Here we search for the biaxial strain in the (001) plane that brings the volume per atom of AgF (CsCl type) to 12.846 Å³ within 0.020 Å³, using SCAN in VASP 6.6.1. The available settings are -2, -1, 0, +1 and +2 %, and no others can be used for a run.

The first run, at 0 %, gives 13.056 Å³.

At this point the value is too high. Recall that stretching a crystal usually gives it more volume. Following this, we move to -1 %, which gives 12.952 Å³.

A straight line through the last two runs reaches the target at about -2.0 %. The nearest setting available is -2 %, and it gives 12.851 Å³.

That is close enough. The setting we were looking for is -2 %, with 12.851 Å³, found in three runs.